At which biaxial strain in the (0001) plane does the volume per atom of NbGeC2 (P3m1) reach 13.32 Å³, within 0.04 Å³? This is answered with PBEsol calculations in VASP. The accessible settings are limited to -2, -1, 0, +1 and +2 %, and no intermediate values can be run.

The first run, at 0 %, gives 12.96 Å³. Because stretching a crystal usually gives it more volume, a value that is too low indicates which side to search next. The choice is +1 %, giving 13.14 Å³. A straight line through the last two runs reaches the target at about +2.0 %. The nearest available setting is +2 %, which gives 13.32 Å³. Here the result falls within the tolerance, which concludes the search.